Search among films that contain magnesium for a set surface energy

Which of these 11 films that contain magnesium has a surface energy of 2.0 J/m², within 0.1 J/m²? We calculate the surface energy one candidate at a time, using PBE in Quantum ESPRESSO.

The table lists the mean nearest-neighbour distance for each candidate, from earlier calculations.

```
candidate         crystal structure    film  mean nearest-neighbour distance (Å)
Mg2Pb(111)             antifluorite  15.9 Å                               2.9515
Mg5ZnO6(100)                   C2/m   4.5 Å                               2.0844
Mg2ZnO3(001)                   Immm  18.1 Å                               2.0886
MgZnSeS(11-20)                 P3m1   6.1 Å                               2.3671
Mg2MnB6(001)                   C2/m   6.2 Å                               1.8828
Mg3Zn2O5(100)                  C2/m   8.7 Å                               1.9976
MgZn4Se4S(11-20)                R3m   8.1 Å                               2.4062
MgRh(110)                 CsCl type   8.8 Å                               2.6724
MgSnBi2(11-20)                  R3m   7.3 Å                               2.9148
SrMg2N2(11-20)                P-3m1   5.5 Å                               2.2017
MgTiN2(001)                    Pnma   7.1 Å                               1.9502
```

Earlier results for films that contain magnesium show that a larger mean nearest-neighbour distance mostly goes with a lower surface energy. This guides the choice.

First candidate: MgSnBi2(11-20). Its surface energy is 0.3 J/m².

The value falls short. A crystal with a smaller mean nearest-neighbour distance should help. Mg5ZnO6(100), at 2.0844 Å, gives 2.2 J/m².

A linear estimate puts the target at about 2.1718 Å in mean nearest-neighbour distance. The nearest candidate left is SrMg2N2(11-20), with 2.2017 Å. Result: 1.4 J/m².

By a straight line through the last two results, the target lies near 2.1137 Å in mean nearest-neighbour distance. Mg2ZnO3(001) is closest at 2.0886 Å. It gives 2.0 J/m².

The target was 2.0 J/m². This crystal meets it, so the search stops.